I want to know at which strain along [1-100] under uniaxial stress the volume per atom of ZnHgSe2 (P3m1) comes to 25.52 Å³, within 0.02 Å³. To find out, I run PBEsol calculations in VASP. For this question, I am limited to -2.4, -1.2, 0, +1.2 and +2.4 %.

My first run is at +2.4 %. The result is 25.81 Å³. My result is too high at this point. Since stretching a crystal usually gives it more volume, the next setting should be 0 %. It gives 25.61 Å³. The linear estimate from the last two runs puts the target at about -1.1 %. The nearest setting I can use is -1.2 %, and there I get 25.52 Å³. With this I have reached 25.52 Å³ within the tolerance, after three runs in all.